The question is which of 14 crystals of space group Fmm2 that contain oxygen has a band gap on the k-point mesh of 2.90 eV, within 0.10 eV. The band gap on the k-point mesh is calculated for one candidate at a time with PBE+U in VASP 6.6.1. Zero stands for any gap under 0.1 eV.

Earlier calculations already give the volume per atom for every candidate, as listed here:

```
candidate    volume per atom (Å³)
Ca4Fe6O13                    16.7
Ca4Mn6O13                    14.7
Ba4Ni6MoO16                  18.5
Sr4Fe6SeO16                  17.5
Sr4Ni6MoO16                  17.4
Sr4Fe6TeO16                  18.9
Sr4ScMn2O9                   13.9
Mg4Fe6O13                    14.1
Zr3MnO8                      11.2
Ca4ScV2O9                    12.8
Mg4Co6O13                    13.5
Sr4Ni6TeO16                  17.5
Sr4Fe6O13                    18.4
Ca4Cr6MoO16                  17.0
```

For crystals of space group Fmm2 that contain oxygen, earlier results show that the band gap on the k-point mesh is mostly larger where the volume per atom is larger, so the search follows that trend.

1. For the first candidate, Mg4Co6O13, the calculated band gap on the k-point mesh is 1.13 eV.
2. Being too low, this calls for a candidate with a volume per atom that is larger. Sr4Fe6SeO16, at 17.5 Å³, gives 2.84 eV.

This crystal fits the requirement, so no further candidates need to be checked.